Matching a wanted effective hole mass within a set of crystals that contain bromine

We want to find, among 9 crystals that contain bromine, a crystal whose effective hole mass is 1.0 mₑ, allowing 0.1 mₑ. The effective hole mass is calculated for one candidate after another with PBEsol in GPAW. Before choosing, we list the minimum direct gap of each candidate, which earlier calculations have already provided.

| candidate | minimum direct gap (eV) |
|---|---|
| NaBBr4 (Cmcm) | 4.395 |
| ZrZnBr6 (R-3) | 2.145 |
| TlPbI2Br (P4/mmm) | 1.038 |
| TlPbI2Br (P2_1/m) | 1.638 |
| K2SnPbIBr5 (Pmmm) | 0.539 |
| Cs2Tl2Br3Cl3 (Fmm2) | 1.095 |
| TiZnBr6 (R-3) | 1.246 |
| Cs2LiBiBr6 (P4/mmm) | 0.641 |
| NaMgHBr2 (P2/m) | 3.828 |

Earlier results for crystals that contain bromine show that those with a larger minimum direct gap mostly have a larger effective hole mass, and this guides the choice.

The search begins with Cs2Tl2Br3Cl3, whose effective hole mass turns out to be 0.5 mₑ. The result falls short of the target. Next comes ZrZnBr6, with a larger minimum direct gap of 2.145 eV, and it gives 0.7 mₑ. Treating the last two results as lying on a straight line, we expect the target near a minimum direct gap of 3.720 eV. We take NaMgHBr2, whose minimum direct gap of 3.828 eV is closest, and get 1.2 mₑ. The search closes here without finding the crystal. From what we have computed, and from the rule that steered us, its minimum direct gap ought to lie between 2.145 eV and 3.828 eV. There is, however, no remaining candidate in that range. Of everything tried, NaMgHBr2 came closest, with 1.2 mₑ.